We want to find the biaxial strain in the (001) plane at which Na3AlP2 (Ibam) has a minimum direct gap of 2.47 eV, give or take 0.02 eV. The runs use HSE06@PBE in GPAW. Structure relaxation was done in an earlier step, using r2SCAN. The settings available for a run are -4.5, -3, -1.5 and 0 %, and nothing in between.

We start at 0 % and get 2.34 eV.

With the first run at the end of the range already too low, every remaining candidate lies on one side. The workflow picks -1.5 % and obtains 2.48 eV. This meets the target within the tolerance. The search took two runs in total.